Worked example: choosing from crystals of space group Immm that contain silicon by shear modulus

Among 10 crystals of space group Immm that contain silicon, which one has a shear modulus equal to 24.62 GPa, to within 4.00 GPa? We answer this by calculating the shear modulus of candidates in turn, using SevenNet-l3i5 in SevenNet 0.13.0.

The following table lists the formation energy of the candidates, as found in earlier calculations.

| candidate | formation energy (eV/atom) |
|---|---|
| TiSiSn2O8 | −2.139 |
| ZrCo2Si6 | −0.467 |
| HfSi3O8 | −2.685 |
| ZrHf2Si4SnO16 | −2.651 |
| TiNbSi2 | −0.433 |
| SiGe2SnO8 | −1.790 |
| HfSiSn2O8 | −2.250 |
| WMo3Si8 | −0.476 |
| CoPt2Si6 | −0.475 |
| Co2Ni3Si10 | −0.425 |

Earlier results for crystals of space group Immm that contain silicon show that those with a higher formation energy mostly have a lower shear modulus. We use this to guide the choice.

1. The first candidate is HfSi3O8, whose shear modulus comes out at 130.48 GPa.
2. Since the value is too high, we choose TiNbSi2, with a higher formation energy of −0.433 eV/atom, and obtain 21.66 GPa.

This is the crystal we were looking for, so the search ends here.